**Crystals of space group P-4m2 that contain oxygen: search for a given maximum zone-centre phonon frequency without LO shift**

Goal: find among 13 crystals of space group P-4m2 that contain oxygen a crystal whose maximum zone-centre phonon frequency without LO shift is 660.14 cm⁻¹, within 7.00 cm⁻¹. Each candidate was calculated separately with MACE-MPA-0 in MACE.

Values of volume per atom for all candidates were available from earlier calculations:

| candidate | volume per atom (Å³) |
|---|---|
| HfV3O8 | 9.9 |
| Cs2K3NaTeO2 | 36.1 |
| NbGaO4 | 10.7 |
| HfNbSi2O8 | 10.1 |
| Zr3NbO8 | 11.5 |
| NbBiO4 | 12.6 |
| HfSnO4 | 11.5 |
| Zr2HfSiO8 | 11.1 |
| HfNbSn2O8 | 11.8 |
| HfNbGe2O8 | 10.7 |
| Al2CO | 11.3 |
| Cs2K3CuTeO2 | 33.9 |
| Zr2TiSiO8 | 10.9 |

The choice followed earlier results for crystals of space group P-4m2 that contain oxygen, in which a larger volume per atom was mostly accompanied by a lower maximum zone-centre phonon frequency without LO shift.

A first calculation for Zr2HfSiO8 gave 703.71 cm⁻¹. The value was above the target. We moved to a larger volume per atom and took NbBiO4 (12.6 Å³), which gave 588.96 cm⁻¹. This was too low, so a crystal with a smaller volume per atom came next: Al2CO, whose volume per atom is 11.3 Å³. It gave 773.79 cm⁻¹. Too high. The next candidate, HfNbSn2O8, had a larger volume per atom of 11.8 Å³ and came out at 662.14 cm⁻¹. The result was within the tolerance, and the search ended with this crystal.